Among 11 crystals that contain aluminium, we look for one whose maximum zone-centre phonon frequency without LO shift is 578.39 cm⁻¹, to within 20.00 cm⁻¹. Each candidate is calculated in turn with PBEsol, using GPAW 26.7.0. Earlier calculations give the mean nearest-neighbour distance of every candidate. These values are collected in the following table.

| candidate | structure | mean nearest-neighbour distance (Å) |
|---|---|---|
| Na2AlBC2 | P-6m2 | 2.128 |
| Al3As2P | P3m1 | 2.415 |
| AlAs | zinc blende | 2.462 |
| YAlS3 | R-3c | 2.435 |
| Al4SbAs2P | Pm | 2.448 |
| Al2Pt | P4/mmm | 2.572 |
| ScZnAlC2 | P-4m2 | 2.197 |
| YAlO3 | P3m1 | 1.966 |
| Al2InSbAs2 | Imm2 | 2.523 |
| Al2O3 | R3m | 1.874 |
| Al5AsP4 | I-4 | 2.380 |

For crystals that contain aluminium, previous results indicate that the mean nearest-neighbour distance and the maximum zone-centre phonon frequency without LO shift tend to move in opposite directions, those with a larger mean nearest-neighbour distance mostly having a lower maximum zone-centre phonon frequency without LO shift. We use this to pick candidates.

1. We begin with Al2O3 and obtain 847.83 cm⁻¹.
2. Too high. Following the rule of thumb, we choose Na2AlBC2, whose mean nearest-neighbour distance of 2.128 Å is larger, and find 954.81 cm⁻¹.
3. Against expectation, Na2AlBC2 ends up further from the target. The mean nearest-neighbour distance is a guide, not a law, and the search continues. Since the value is too high, the next candidate is Al2InSbAs2, with a larger mean nearest-neighbour distance of 2.523 Å. Its result is 344.76 cm⁻¹.
4. A straight line through the last two points meets the target at a mean nearest-neighbour distance of about 2.372 Å. The nearest candidate left, Al5AsP4 with 2.380 Å, gives 430.90 cm⁻¹.
5. The two latest results, taken on a straight line, point to a mean nearest-neighbour distance of roughly 2.135 Å. We choose ScZnAlC2, whose mean nearest-neighbour distance of 2.197 Å is the nearest remaining, and obtain 565.68 cm⁻¹.

Its result lies within the tolerance of the target, so this is the crystal sought, found after five runs.